# A target surface energy among films that contain ruthenium

Which of 16 films that contain ruthenium has a surface energy of 2.58 J/m², within 0.06 J/m²? Candidates are calculated one at a time, using PBEsol in GPAW 26.7.0.

The mean nearest-neighbour distance of every candidate is known from earlier calculations. It is listed below.

| candidate | crystal structure | film | mean nearest-neighbour distance (Å) |
|---|---|---|---|
| ZrRu(110) | CsCl type | 13.7 Å | 2.7414 |
| CuRuBC(010) | Amm2 | 3.5 Å | 1.8695 |
| FeRu2Sn(110) | Heusler | 4.3 Å | 2.5139 |
| TiTaRu2(110) | P4/mmm | 8.7 Å | 2.6093 |
| Co2Ru(100) | C2/m | 9.0 Å | 2.4178 |
| Al2NiRu(110) | P4/mmm | 6.3 Å | 2.4942 |
| RhRu(11-20) | WC type | 8.1 Å | 2.5627 |
| PtRu(110) | P4/mmm | 7.6 Å | 2.6023 |
| TiNbRu2(110) | Heusler | 4.4 Å | 2.5347 |
| TiGaNiRu(110) | P4mm | 4.3 Å | 2.4486 |
| Ir2RuSi6(100) | I4/mmm | 5.9 Å | 2.4015 |
| RhRu2(001) | Cmcm | 10.7 Å | 2.5950 |
| PdRuSiGe(100) | P2_1 | 9.6 Å | 2.4643 |
| NbRuO4(100) | Cmmm | 9.7 Å | 1.9363 |
| RuWO4(100) | Cmmm | 10.1 Å | 1.9151 |
| RuAsP(100) | Pmn2_1 | 4.4 Å | 2.3052 |

Earlier results for films that contain ruthenium show a trend. Those with a larger mean nearest-neighbour distance mostly have a higher surface energy. This guides the choice. TiNbRu2(110) is calculated first. It gives 2.34 J/m². That is too low. The next candidate has a larger mean nearest-neighbour distance: TiTaRu2(110), at 2.6093 Å. It gives 2.55 J/m². This is the crystal sought. The search ends.